**Finding the share of In replaced by Ga at which LiInSe2 (R3m) has a desired lattice parameter a**

Using GPAW with PBE, we searched for the share of In replaced by Ga that brought the lattice parameter a of LiInSe2 (R3m) to 4.2318 Å, within a tolerance of 0.0090 Å. Only the settings 0, 25, 50, 75 and 100 % were available for the calculations.

We started at 25 % and obtained 4.1836 Å. The first value was too low. To find the direction of change, a run at 75 % was added, yielding 4.0951 Å. The previous step moved away from the target. A run on the opposite side, at 0 %, yielded 4.2295 Å. With this value within the tolerance, the search ended.